The task is to find, among 11 films with (11-20) faces that contain tin, one with an electron affinity of 3.220 eV within 0.070 eV. The electron affinity is calculated with LDA in CP2K 2026.2, candidate by candidate. All calculations use structures relaxed with PBE.

Earlier calculations have already provided the band gap of every candidate:

| candidate | crystal structure | film | band gap (eV) |
|---|---|---|---|
| Si3Ge2Sn(11-20) | P3m1 | 6.1 Å, H-capped | 1.483 |
| Si3SnC4(11-20) | P3m1 | 8.1 Å | 0.195 |
| SnPb4Se5(11-20) | R-3m | 4.4 Å | 1.261 |
| Sn2TeSe(11-20) | R-3m | 8.8 Å | 0.660 |
| Ge2Sn(11-20) | P-3m1 | 6.4 Å, H-capped | 0.922 |
| SiGe2Sn(11-20) | R3m | 4.2 Å, H-capped | 1.835 |
| Si3GeSn2(11-20) | P3m1 | 4.2 Å, H-capped | 1.961 |
| MgSnN2(11-20) | P-6m2 | 3.7 Å | 0.285 |
| CdSnTe3(11-20) | R3m | 4.4 Å | 1.022 |
| SiSn(11-20) | P3m1 | 4.3 Å, H-capped | 1.853 |
| Si2Ge3Sn(11-20) | P3m1 | 8.2 Å, H-capped | 1.025 |

In earlier results for films with (11-20) faces that contain tin, the electron affinity is mostly smaller where the band gap is larger. This is used to pick candidates. SiGe2Sn(11-20) comes first and gives 3.074 eV. The value falls short, so we choose a smaller band gap. SnPb4Se5(11-20), with 1.261 eV, gives 3.713 eV. Above target. The next candidate, Si3Ge2Sn(11-20), has a larger band gap of 1.483 eV and gives 3.196 eV. This is the crystal that was looked for, and the search ends.